The thickness of a film with (100) faces is sought at which the work function of VO2 (P4_2/mnm) reaches 5.444 eV, within 0.020 eV. This is answered by calculations with PBEsol in VASP 6.6.1. Calculations can be carried out at 4.5, 6.8, 9.1 and 11.3 Å, and at no other settings.

A first run at 6.8 Å gives 5.699 eV. The value is too high. Which way to go cannot be told from one run. A second run at 11.3 Å gives 5.752 eV. The last step went the wrong way. So the next run is made on the other side, at 4.5 Å. It gives 5.433 eV. This lies within the tolerance of the target. The search is finished after three runs.

The following table shows all runs described so far. Earlier runs are placed first.

<table>
<tr><th>thickness (Å)</th><th>work function (eV)</th></tr>
<tr><td>6.8</td><td>5.699</td></tr>
<tr><td>11.3</td><td>5.752</td></tr>
<tr><td>4.5</td><td>5.433</td></tr>
</table>